### Crystals of four elements with a given band gap

The search seeks, among 8 crystals of four elements, one with a band gap of 3.3 eV to within 0.1 eV, calculating each candidate in turn with PBE+D3(BJ) in GPAW 26.7.0. All structures are those obtained by prior relaxation with PBE. For each candidate the mean atomic mass is known beforehand:

| candidate | structure | mean atomic mass (u) |
|---|---|---|
| Al6SbAs3P2 | Cm | 47.5 |
| AlGa2SbAs2 | P3m1 | 73.0 |
| GaCuAsCl | I2_12_12_1 | 60.9 |
| CdCu2SnSe4 | I-42m | 84.3 |
| LiAgI2O6 | P3 | 46.5 |
| Ga3InSbN3 | Pmm2 | 61.0 |
| Ga2InSb2P | P3m1 | 88.1 |
| Al2SiGeO7 | Cm | 24.2 |

Among crystals of four elements, a higher mean atomic mass has mostly gone with a smaller band gap in earlier results. The choice of candidates follows this rule.

The first calculation, of Al6SbAs3P2, yields 1.3 eV. To raise the result, Al2SiGeO7, with a lower mean atomic mass of 24.2 u, is calculated next: 3.3 eV. At 3.3 eV, Al2SiGeO7 meets the target of 3.3 eV in two runs.